Which of 9 crystals of space group P3m1 that contain phosphorus has a bulk modulus of 57 GPa, within 2 GPa? Calculations with PET-MAD-S 1.6 in UPET, one candidate at a time, can find out. Previous calculations supply the volume per atom for all of the candidates, collected here.

| candidate | volume per atom (Å³) |
|---|---|
| Ga5InP6 | 21.11 |
| In2SbP | 30.12 |
| K2Cd2SbP | 34.80 |
| MgCd2AsP | 21.53 |
| Al3As2P | 22.10 |
| In6AsP5 | 26.15 |
| GaB2P3 | 14.25 |
| GaIn2BiP2 | 27.60 |
| SiPbP2 | 27.73 |

A useful pattern holds for crystals of space group P3m1 that contain phosphorus in earlier results: a larger volume per atom mostly comes with a lower bulk modulus. The first candidate is In6AsP5, and its bulk modulus comes out as 63 GPa. Too high, then. Next is GaIn2BiP2, whose volume per atom of 27.60 Å³ is larger, and it yields 56 GPa. That matches the target of 57 GPa, so this crystal is the one sought.